Screening crystals that contain gold for a target Fermi velocity

The aim is to find, among 12 crystals that contain gold, a crystal whose Fermi velocity is 8.7 ×10⁵ m/s to within 0.4 ×10⁵ m/s. Candidates are calculated one after another using rev-vdW-DF2 in VASP 6.6.1.

The candidates and their mean atomic mass, which is already known, are given below.

```
candidate             mean atomic mass (u)
AuO2 (Fmmm)                           76.3
AlAuIN (R3m)                          91.2
Au2ICl (Amm2)                        139.1
MgAgAuSn (F-43m)                     112.0
TlAuAsCl (P3m1)                      127.9
YAuO2 (P4mm)                          79.5
AuBBrN (P3m1)                         75.4
InAg2Au (P4/mmm)                     131.9
InAgAu2 (Pmm2)                       154.2
AuBIN (P3m1)                          87.2
Al2Au (antifluorite)                  83.6
InNiAu2 (Pmmm)                       141.9
```

For crystals that contain gold, previous results indicate that the Fermi velocity is mostly higher where the mean atomic mass is higher. The choice of candidates is guided accordingly. The search starts with AuBIN, and the result is 2.3 ×10⁵ m/s. The last value being too low, InAg2Au follows, with a higher mean atomic mass of 131.9 u. It returns 11.8 ×10⁵ m/s. The straight line through the two most recent results reaches the target near a mean atomic mass of 117.3 u. MgAgAuSn, with 112.0 u, is the closest candidate left. Its result is 8.9 ×10⁵ m/s. With this result inside the tolerance, the crystal is identified and the search stops.